**Searching crystals that contain hafnium for a given band gap**

Calculations with r2SCAN+D3(BJ) in the unnamed code are run on 9 crystals that contain hafnium in turn. The aim is a band gap of 0.80 eV. The tolerance is 0.10 eV. Each candidate has a mean nearest-neighbour distance from earlier calculations. These values are collected in the following table.

```
candidate      structure  mean nearest-neighbour distance (Å)
Hf3TiO8             Immm                                 2.01
Hf2WMoSe3S5           Pm                                 2.48
HfPtS4              C2/m                                 2.44
Hf3SnO8             Immm                                 2.07
HfTaTe2Se2            Cm                                 2.68
HfTi3Si4            Pmmm                                 2.62
ZrHf2Te2Se2S2         C2                                 2.64
ZrHfSe4             P2/m                                 2.67
ZrHf2Se5S             Cm                                 2.63
```

For crystals that contain hafnium, earlier results show a trend. Where the mean nearest-neighbour distance is larger, the band gap is mostly smaller. The choice of candidates follows this trend.

The first candidate is ZrHf2Te2Se2S2. Its band gap comes out as 0.48 eV. Since the value is too low, the next crystal needs a smaller mean nearest-neighbour distance. ZrHf2Se5S has a mean nearest-neighbour distance of 2.63 Å. Its calculated value is 0.80 eV. This value, 0.80 eV for ZrHf2Se5S, lies within the tolerance. The search is complete after two runs.